This section searches 14 crystals that contain nitrogen for a crystal with a band gap of 1.93 eV, to within 0.10 eV. Each candidate in turn is calculated in VASP 6.6.1 with rev-vdW-DF2. Before these calculations, all structures were relaxed with PBEsol.

Each candidate's mean atomic mass is known beforehand and appears in the table below.

| candidate | structure | mean atomic mass (u) |
|---|---|---|
| Ti2Nb3CrN6 | P3m1 | 42.54 |
| Sc4Al2GaInN8 | P2/m | 33.15 |
| Ga2C3N6 | R-3c | 23.59 |
| Sc2AlIn3N6 | Cm | 45.45 |
| Zr2Hf2TiN5 | R-3m | 65.73 |
| SiGeSnN4 | Cm | 39.35 |
| Si3Ge3N8 | P-6 | 29.59 |
| In2C3N6 | R-3c | 31.79 |
| ZrSiN2O | Cc | 32.66 |
| GaInN2 | P3m1 | 53.14 |
| ZrN | rock salt | 52.62 |
| ScAlN2 | P-6m2 | 24.99 |
| Ti2N | rutile | 36.58 |
| Ge2SiN4 | R3m | 32.77 |

Previous results for crystals that contain nitrogen indicate that a higher mean atomic mass mostly comes with a smaller band gap. Candidates are chosen with this in mind.

The search starts with Si3Ge3N8. Its band gap is 3.10 eV. Above the target as it is, this result calls for a crystal with a higher mean atomic mass. The choice falls on Ti2Nb3CrN6, with 42.54 u, which gives 0.00 eV. Fitting a straight line to the last two results gives about 34.48 u as the mean atomic mass for the target. With 33.15 u, Sc4Al2GaInN8 is the nearest candidate left, and it comes out at 0.84 eV. Being too low, the value points to a lower mean atomic mass. Accordingly, In2C3N6 (31.79 u) is calculated next, giving 2.16 eV. This is too high, so a crystal with a higher mean atomic mass comes next: Ge2SiN4, with 32.77 u. It gives 1.95 eV. That matches the target of 1.93 eV within the tolerance, so this is the crystal that was looked for.